Target: a maximum atomic spin moment of 2.85 μB, within 0.07 μB. Candidates: 8 crystals that contain palladium. Method: WC in SIESTA, one candidate per run. Structural relaxation was done separately, with PBEsol. The table lists the density of states near the Fermi level of each candidate, taken from earlier calculations.

| candidate | DOS within 0.2 eV of the Fermi level (states/eV per atom) |
|---|---|
| CoNiPd2 (Pmm2) | 1.0 |
| Fe3Co2Pd (P4/mmm) | 0.6 |
| Co3Pd (R-3m) | 1.1 |
| Ni3Pd (Pmmm) | 1.6 |
| Fe3Pd (R-3m) | 0.9 |
| Mn2PdPt (F-43m) | 1.0 |
| Mn3Pd3AsP2 (P-6) | 0.7 |
| Co2AgPd (P2/m) | 1.2 |

In earlier results for crystals that contain palladium, a smaller maximum atomic spin moment mostly comes with a higher density of states near the Fermi level. Candidates are chosen with this in mind.

The search begins with Mn3Pd3AsP2, which gives 3.41 μB. This is too high, so a crystal with a higher density of states near the Fermi level is next: Fe3Pd, with 0.9 states/eV per atom. It gives 2.80 μB. The tolerance is met. The search is complete after two runs.